Among 11 crystals of space group R3m, we searched for one with a mean nearest-neighbour distance of 2.46 Å, within 0.04 Å, calculating one candidate at a time with VASP 6.6.1 at the PBE level.

Each candidate's mean atomic mass, known in advance, is listed below.

| candidate | mean atomic mass (u) |
|---|---|
| Mg2Zn3Cd2O7 | 42 |
| PbZrO3 | 69 |
| LuScBiSb | 138 |
| InAuTe2 | 142 |
| AlGaCuO4 | 32 |
| Mg4Se3S | 46 |
| ScAuTeS | 100 |
| Hf4VCN4 | 83 |
| CdSnSb2 | 119 |
| SnSb7 | 121 |
| Ni2PBr | 57 |

Earlier results for crystals of space group R3m show that those with a higher mean atomic mass mostly have a larger mean nearest-neighbour distance. This guides the choice among the candidates.

The search starts with CdSnSb2, which yields a mean nearest-neighbour distance of 2.84 Å. The value lies above the target, and the next candidate, Hf4VCN4, has a lower mean atomic mass of 83 u. It yields 2.23 Å. A linear estimate from the last two results places the target near a mean atomic mass of 97 u. The closest remaining candidate is ScAuTeS, with 100 u. It gives 2.53 Å. The search therefore concludes without finding a suitable crystal. According to the guiding rule and the values obtained so far, the mean atomic mass of the wanted crystal should lie between 83 u and 100 u, but every untried candidate lies outside this window. The nearest value, 2.53 Å, was found for ScAuTeS.